**The band gap of films that contain aluminium: locating a target value**

Among 10 films that contain aluminium, one is to be found whose band gap equals 1.43 eV within a tolerance of 0.09 eV. The candidates are calculated one after another, with PBEsol in VASP.

Earlier calculations give the mean nearest-neighbour distance of the candidates, which is tabulated below.

```
candidate         crystal structure                     film  mean nearest-neighbour distance (Å)
Al2Si2O7(001)                     –   9 Å, Al at the surface                                1.643
Al2Ga3As5(100)                I-4m2                    8.0 Å                                2.437
AlPd(110)                 CsCl type                   10.8 Å                                2.576
Al2InNi2(0001)                    –  10 Å, In at the surface                                2.454
SrAl4(100)                   I4/mmm                    4.4 Å                                2.810
GaAlSb2(100)                  P-4m2                   15.2 Å                                2.648
Sc2AlGaN4(11-20)               P3m1                    6.6 Å                                1.920
Al2Ni2Pt(0001)                    –  10 Å, Pt at the surface                                2.359
AlGaInN3(100)                  P2_1                   14.7 Å                                1.929
AlInP2(11-20)                  P3m1                    6.0 Å                                2.386
```

For films that contain aluminium, earlier results indicate that the band gap is mostly smaller where the mean nearest-neighbour distance is larger. This trend is used in choosing the next candidate.

Al2Si2O7(001) is calculated first. The result is 4.75 eV. This is too high, so a crystal with a larger mean nearest-neighbour distance is taken next: Al2InNi2(0001), whose mean nearest-neighbour distance is 2.454 Å. It gives 0.00 eV. This is too low, so a crystal with a smaller mean nearest-neighbour distance is taken next: AlGaInN3(100), whose mean nearest-neighbour distance is 1.929 Å. It gives 1.46 eV. Since the target of 1.43 eV is met within the tolerance, this crystal is taken as the answer.